## Tuning the volume per atom of BaS (rock salt) through the biaxial strain in the (001) plane

For BaS (rock salt), the biaxial strain in the (001) plane is varied until the volume per atom reaches 31.387 Å³ within 0.100 Å³. Each run is a PET-OMAD-S calculation in UPET. At present, the runs are limited to -2, -1, 0, +1 and +2 %.

Starting at 0 % gives a value of 31.943 Å³. So far the result is too high, and stretching a crystal usually gives it more volume. This points to -2 % as the next setting. It gives 30.872 Å³. A linear estimate from the previous two runs gives about -1.0 %. Next comes -1 %, the nearest available setting, with 31.412 Å³. With the target of 31.387 Å³ met within the tolerance, the search ends.

The table below lists every run described above, in the order in which they were made.

| strain (%) | volume per atom (Å³) |
|---|---|
| 0 | 31.943 |
| -2 | 30.872 |
| -1 | 31.412 |